I used PET-OMAD-S in UPET 0.3.1 to find which of 13 crystals that contain germanium reaches a volume per atom of 23.9 Å³. The tolerance was 0.5 Å³, and each run covered one candidate.

The candidates and their known mean atomic mass:

| candidate | mean atomic mass (u) |
|---|---|
| SiGe4Pb3 (P-43m) | 117.53 |
| Si4GeSnN8 (Pm) | 29.70 |
| PdGe (NiAs type) | 89.53 |
| Cu3AuGe4 (P2/m) | 84.77 |
| TaWSi2Ge2 (F222) | 94.37 |
| HfGeS (P4/nmm) | 94.39 |
| Sc2Ge2O7 (C2/c) | 31.56 |
| Ge7SnSb4 (P2) | 92.85 |
| GaGeBiSe4 (I-4m2) | 95.32 |
| TaW3Si7Ge (Cm) | 83.47 |
| Sc2GeSe3S (Imm2) | 61.64 |
| Ge7C (C2/m) | 65.05 |
| Mg4Si2GeSnN8 (P1) | 28.55 |

Among crystals that contain germanium, a higher mean atomic mass mostly goes with a larger volume per atom. That is what earlier results show. It guided my choice here.

The search began with Ge7C. That gives 19.7 Å³.

The result is below the target. I moved to a crystal with a higher mean atomic mass, PdGe with 89.53 u. It comes out at 16.5 Å³.

PdGe took the result further from the target. That shows the mean atomic mass is only a rough guide. With the value below the target, SiGe4Pb3 is chosen for its higher mean atomic mass of 117.53 u. It yields 28.7 Å³.

The value is too high. Next came Ge7SnSb4, with a lower mean atomic mass of 92.85 u. That gives 22.3 Å³.

Joining the last two results with a straight line, the target falls at a mean atomic mass of about 99.02 u. Of the remaining crystals, GaGeBiSe4 is closest, at 95.32 u. It gives 23.9 Å³.

That settles it, after five runs in total.